Films that contain aluminium: selection of a crystal with a given electron affinity

Among 11 films that contain aluminium, a crystal with an electron affinity of 3.298 eV ± 0.030 eV is sought. Candidates are calculated one after another using GPAW 26.7.0 at the HSE06@PBE level. These calculations start from structures relaxed with a different method, PBE. Values of band gap from earlier calculations are given for all candidates in the following table.

```
candidate         crystal structure    film  band gap (eV)
AlInAs2(11-20)                  R3m   4.2 Å          2.409
Ga3AlAs4(010)                    Cm   8.1 Å          2.028
GaAlAs2(100)                  P-4m2  18.3 Å          1.601
AlSb(11-20)                wurtzite   6.6 Å          1.106
Al2SeS(100)                  Pmn2_1   7.5 Å          2.010
AlGa2As2P(11-20)               P3m1  10.0 Å          1.526
Al2GaInN4(11-20)               P3m1   4.9 Å          2.079
AlGa5P6(010)                     Cm  17.5 Å          1.795
Al5As4P(100)                   Imm2   8.0 Å          1.932
Al2O3(11-20)                    R-3   9.7 Å          5.430
Al2GaP3(100)                  I-4m2   7.8 Å          2.139
```

Earlier results for films that contain aluminium show that those with a larger band gap mostly have a smaller electron affinity. This is used to guide the choice of candidates. Starting with Al2GaInN4(11-20), a value of 4.053 eV was obtained. Since the value was above the target, AlInAs2(11-20) was tried next, with a larger band gap of 2.409 eV. The result was 3.362 eV. As the last result is too high, Al2O3(11-20), with a larger band gap (5.430 eV), was calculated next and gave 3.281 eV. A suitable crystal has been found in Al2O3(11-20), with 3.281 eV, after three runs in total.